## Ba2ScNbO6 (P4/mmm): mean nearest-neighbour distance controlled by biaxial strain in the (001) plane

Calculations with LDA, carried out in VASP, are used to find the biaxial strain in the (001) plane that brings the mean nearest-neighbour distance of Ba2ScNbO6 (P4/mmm) to 2.149 Å, within 0.002 Å. Runs exist for -1.6, -0.8, 0, +0.8 and +1.6 % only.

The first run, at 0 %, gives 2.157 Å.

The value so far is too high. Since stretching a crystal usually moves its atoms apart, the next setting is -0.8 %, on the side this points to. It gives 2.150 Å.

With that, the result lies within the tolerance, and the search stops after two runs.